# A search among films with (111) faces for a prescribed ionisation energy

For 9 films with (111) faces, the ionisation energy is computed candidate by candidate with PBE in VASP until one reaches 6.825 eV within 0.100 eV. For each candidate, the band gap is available from earlier calculations and is given in the table below.

```
candidate      crystal structure                              film  band gap (eV)
SrH2(111)               fluorite                            10.2 Å           1.66
Mg2Ge(111)          antifluorite                            11.1 Å           0.52
Cu2O(111)                  Pn-3m                            10.0 Å           0.50
Si3H(111)                      –  10 Å, H-capped, H at the surface           1.14
Ge(111)                  diamond                  13.3 Å, H-capped           0.25
Mg3P2(111)                 Pn-3m                             3.5 Å           1.17
Rb2TeCl6(111)              Fm-3m                            12.2 Å           2.72
Ca2BrF3(111)                   –           13 Å, Br at the surface           4.31
K2PtBr6(111)               Fm-3m                            12.2 Å           1.36
```

The selection is guided by earlier results for films with (111) faces: in these, band gap and ionisation energy mostly increase together.

The first calculation, for Si3H(111), yields 4.850 eV. The last value lies below the target. Moving to a larger band gap, Rb2TeCl6(111) (2.72 eV) is calculated, and 6.228 eV is obtained. The result is too low. Next is a crystal with a larger band gap: Ca2BrF3(111), with 4.31 eV. It gives 7.510 eV. Over three runs, the search yields no match. A band gap between 2.72 eV and 4.31 eV is indicated for the sought crystal by the data obtained and by the search rule. Among the untried candidates, none lies within these bounds. Rb2TeCl6(111) gives the closest result, 6.228 eV.